Which of 9 crystals of space group Amm2 has a formation energy of -0.48 eV/atom, within 0.03 eV/atom? The formation energy is calculated with PBE+D3(BJ) in Quantum ESPRESSO 7.5, one candidate at a time.

Before the search, we gather the volume per atom of each candidate from earlier calculations into a table.

| candidate | volume per atom (Å³) |
|---|---|
| B6PN5 | 10.021 |
| GaAgSeS | 20.164 |
| MgCd2SnO4 | 14.908 |
| B6SbN5 | 10.423 |
| AlCuTe2 | 23.854 |
| LiAlTe2 | 25.175 |
| NaAlTe2 | 27.639 |
| B6AsN5 | 10.067 |
| AlAgTe2 | 26.082 |

For crystals of space group Amm2, earlier results suggest that the formation energy tends to be higher when the volume per atom is larger. We let this guide the search.

Our first choice is NaAlTe2, which gives -0.43 eV/atom. This is too high, so we turn to a crystal with a smaller volume per atom: LiAlTe2, with 25.175 Å³. It gives -0.48 eV/atom. Since this crystal meets the target, the search is finished after two runs.